### A search of crystals of space group P-6m2 that contain oxygen for a prescribed density

Among 10 crystals of space group P-6m2 that contain oxygen, one is sought whose density equals 7.75 g/cm³ to within 0.20 g/cm³. Candidates are calculated in turn with MACE-MPA-0, using MACE.

Known in advance for all candidates is the mean atomic mass, as listed here:

| candidate | mean atomic mass (u) |
|---|---|
| InCuO2 | 52.6 |
| TiSiO4 | 23.3 |
| Cs6CuAgO2 | 100.1 |
| LaYSc2O6 | 41.4 |
| Sc2PtSnO6 | 50.0 |
| Al4AsPO3 | 29.1 |
| Sc2AgAuO4 | 57.3 |
| BaSrPt2O6 | 71.1 |
| CsCa4AsO3 | 46.2 |
| CsLuMn2O6 | 51.4 |

For crystals of space group P-6m2 that contain oxygen, previous results indicate that the density is mostly higher where the mean atomic mass is higher. The choice of the next candidate is based on this trend. The first calculation concerns LaYSc2O6, and the result is 4.72 g/cm³. This is too low, so a crystal with a higher mean atomic mass is taken next: BaSrPt2O6, whose mean atomic mass is 71.1 u. It gives 7.64 g/cm³. This crystal is the one sought, and the search concludes after two runs.